Which of 15 crystals of three elements has a volume per atom of 11.53 Å³, within 1.00 Å³? The volume per atom is calculated with PET-OMat-S in UPET for one candidate at a time. Already known for each candidate is the mean atomic mass, given in the following table.

```
candidate     structure  mean atomic mass (u)
NbVN2          P6_3/mmc                    43
SrAl2Si2          P-3m1                    40
Zn2SiO4          spinel                    32
Cs2PtBr6          Fm-3m                   104
TaSiGe               C2                    94
MgSiN2             Ima2                    20
TiGaRu2          P4/mmm                    80
HfAlAu     half-Heusler                   134
FeCoPt2           F-43m                   126
Ga5SbAs6           P3m1                    77
GaInN2            P-4m2                    53
NbIrSi             Pnma                   104
MnRu2Si         Heusler                    71
Ba3Te2Se          P-6m2                   124
TiVO3               R-3                    29
```

The choice is guided by earlier results for crystals of three elements: in these, a higher mean atomic mass mostly comes with a larger volume per atom.

The first candidate is Cs2PtBr6, and its volume per atom comes out as 37.54 Å³. With the result above the target, MgSiN2 is chosen for its lower mean atomic mass of 20 u. It gives 12.01 Å³. The crystal thus meets the target within the tolerance, and the search ended.